PBE0@PBE calculations in GPAW are used to identify, among 9 films with (111) faces, a crystal whose electron affinity equals 3.193 eV within 0.100 eV. One candidate is calculated at a time. The geometries used here were obtained from an earlier relaxation with PBEsol. The following table lists the candidates together with their band gap, taken from earlier calculations.

```
candidate       crystal structure                              film  band gap (eV)
Si3Cl(111)                      –  9 Å, H-capped, Cl at the surface          2.186
Mg2Ge(111)                      –           11 Å, Mg at the surface          1.531
Si3F(111)                       –   9 Å, H-capped, F at the surface          2.145
Mg4Be2Ge3(111)                  –           11 Å, Be at the surface          1.399
Si3Br(111)                      –  9 Å, H-capped, Br at the surface          2.156
Ca2OsH6(111)                Fm-3m                            12.4 Å          4.521
SrF2(111)                fluorite                            10.0 Å          9.195
C(111)                    diamond                   6.2 Å, H-capped          4.324
Li2Se(111)           antifluorite                             6.9 Å          4.729
```

Among films with (111) faces, a smaller electron affinity has mostly been found together with a larger band gap in earlier work. The selection is guided accordingly. A value of 0.717 eV is obtained for SrF2(111), the first candidate. Since this result is too low, a crystal with a smaller band gap is selected next: Li2Se(111), with 4.729 eV, which gives 0.944 eV. A smaller band gap is sought next because the value is too low, and Mg2Ge(111), with a band gap of 1.531 eV, gives 2.345 eV. As the result is too low, Mg4Be2Ge3(111) is calculated next, its band gap of 1.399 eV being smaller. It yields 4.045 eV. The wanted crystal could not be located among the candidates examined. It is inferred from the results and the governing rule that its band gap lies between 1.399 eV and 1.531 eV, a range in which no untried candidate is found. Across the four runs performed, the closest value, 2.345 eV, was computed for Mg2Ge(111).